On the thickness of a film with (100) faces required for a given minimum direct gap of GaAlP2 (P-4m2)

The task is to find the thickness of a film with (100) faces at which the minimum direct gap of GaAlP2 (P-4m2) reaches 1.36 eV, within 0.04 eV. This is answered by calculations with PBE in VASP. The settings for which runs can be made are limited to 5.8, 9.7, 13.6 and 17.5 Å. Values between or beyond these cannot be calculated.

The initial calculation at 13.6 Å yields 1.46 eV. As the value exceeds the target and one point gives no direction, a second calculation is carried out at 17.5 Å. It yields 1.59 eV.

The direction of the last step was wrong. The next run, at 9.7 Å on the other side, gives 1.37 eV. This result is acceptable within the tolerance, which ends the search.